This page records a search for the biaxial strain in the (010) plane that gives TaNbN2 (C2) a strain normal to the plane of -0.7 %, within 0.1 %. All runs were made with PBE in VASP. Only the settings -1, -0.5, +0.5 and +1 % can be used for the runs.

A first run at -1 % gives 0.7 %. Because a crystal that is stretched in a plane usually gets thinner across it, a value that is too high indicates on which side the next setting should lie. The setting +0.5 % was taken and yielded -0.3 %. A straight line through the last two runs reaches the target at about +1.10 %. The nearest available setting, +1 %, gives -0.7 %. Since the tolerance is satisfied, the search stops at this point, after three runs.